Setting the mean nearest-neighbour distance of AlGaB2N4 (R3m) by varying the pressure

The aim is the pressure at which AlGaB2N4 (R3m) has a mean nearest-neighbour distance of 1.649 Å, to within 0.001 Å. Calculations use PBEsol in VASP 6.6.1. The choice is limited to 0, 3, 6 and 9 GPa, since calculations are possible at these settings and at no others.

At 0 GPa, the first calculation gives 1.664 Å.

It is known that pressure usually brings the atoms closer together. Because the current value is too high, the next run used 6 GPa and obtained 1.654 Å.

A straight line through the last two runs reaches the target at about 9.0 GPa. The nearest available setting, 9 GPa, gives 1.649 Å.

That result is within the tolerance, and the search stops after three runs.

Taken together, the runs form the sequence shown in the table below, from first to last.

| pressure (GPa) | mean nearest-neighbour distance (Å) |
|---|---|
| 0 | 1.664 |
| 6 | 1.654 |
| 9 | 1.649 |